**Finding the pressure at which WMoTe3Se (P3m1) reached a chosen band gap**

We searched for the pressure at which WMoTe3Se (P3m1) had a band gap of 0.67 eV, allowing a deviation of 0.01 eV. All runs used r2SCAN+rVV10 in VASP 6.6.1. Before these calculations, the crystal structures had been relaxed with rev-vdW-DF2. We could only run calculations at 0, 1, 2 and 3 GPa, so we limited the search to these settings.

Our first run was at 0 GPa. It gave 0.71 eV. We had started at one end of the range, and the result there was already too high. Because no setting lay further out on that side, the search could only continue in the other direction. The next run used 2 GPa and returned 0.60 eV.

We drew a straight line through the last two results. It crossed the target at about 0.7 GPa, so we ran the nearest available setting, 1 GPa, and got 0.67 eV. Since this was close enough to the target of 0.67 eV, no further runs were needed.